**Target minimum optical phonon frequency within a set of crystals of space group R3**

We look for a crystal among 14 crystals of space group R3 with a minimum optical phonon frequency of 115.40 cm⁻¹, to within 3.00 cm⁻¹. Each run covers one candidate, with PBEsol in VASP.

For each candidate, the bulk modulus from earlier calculations is listed below.

| candidate | bulk modulus (GPa) |
|---|---|
| Sc2AlGaS6 | 86.50 |
| ZnCdSi2O6 | 140.73 |
| Ti2AlCuO6 | 209.59 |
| CaZn5O6 | 124.14 |
| AlGaIn2S6 | 85.18 |
| Hf3Si3N8 | 160.66 |
| Al2GaInSe6 | 74.21 |
| MgHf2ZnO6 | 164.67 |
| Ru4Si3Ge | 221.65 |
| Ag3SCl | 59.61 |
| HfZn2GeO6 | 212.15 |
| ScAlGa2S6 | 92.34 |
| AlGa3Se6 | 75.42 |
| Co3PdSi4 | 223.59 |

In earlier results for crystals of space group R3, the minimum optical phonon frequency is mostly higher where the bulk modulus is higher. This is used to pick candidates.

Run 1, CaZn5O6: 95.90 cm⁻¹.

The value falls short, so we choose a higher bulk modulus. MgHf2ZnO6, with 164.67 GPa, gives 115.32 cm⁻¹.

This crystal fits the target within tolerance, so the search stops here.